Locating the share of Sn replaced by C that yields a desired Young's modulus for Si2Sn (Cm)

At which share of Sn replaced by C does the Young's modulus of Si2Sn (Cm) reach 211 GPa, within 4 GPa? We answer this with PBEsol calculations in the unnamed plane-wave code. No setting other than 0, 25, 50, 75 and 100 % can be sampled.

A first calculation at 25 % returns 131 GPa.

The value is too low. To learn which way to move, a second run at 0 % is made, giving 107 GPa.

Since the value moved away from the target, the search turns to 75 %, which returns 211 GPa.

This value falls inside the tolerance, which concludes the search.